**Picking a crystal by its density of states near the Fermi level: a look at crystals of space group P4mm that contain palladium**

The search is for one of 10 crystals of space group P4mm that contain palladium with a density of states near the Fermi level of 0.988 states/eV per atom, give or take 0.020 states/eV per atom. Each candidate is calculated in turn with PBEsol in GPAW 26.7.0.

Earlier calculations already give the mean nearest-neighbour distance of each candidate, as listed below.

```
candidate,mean nearest-neighbour distance (Å)
V3ZnCu3Pd,2.563
ZrTaZnPd,2.785
MnCoPdPt,2.637
BaPd2SeC,2.465
BaPd2TeC,2.506
Co2AgPd2Si5,2.502
PdPtRuSi3,2.578
MnFePdPt,2.657
Co2Pd2Si5Ge,2.507
PdPtIrSi3,2.600
```

Past results for crystals of space group P4mm that contain palladium point the way, since a larger mean nearest-neighbour distance in these crystals has mostly come with a higher density of states near the Fermi level.

Our first calculation, for Co2AgPd2Si5, gives 0.521 states/eV per atom. That is too low, so the next pick has a larger mean nearest-neighbour distance: MnFePdPt, at 2.657 Å. It gives 0.675 states/eV per atom. The value lies below the target. A crystal with a larger mean nearest-neighbour distance should help, so ZrTaZnPd (2.785 Å) is next, giving 0.991 states/eV per atom. That settles it: this crystal is the one we were after.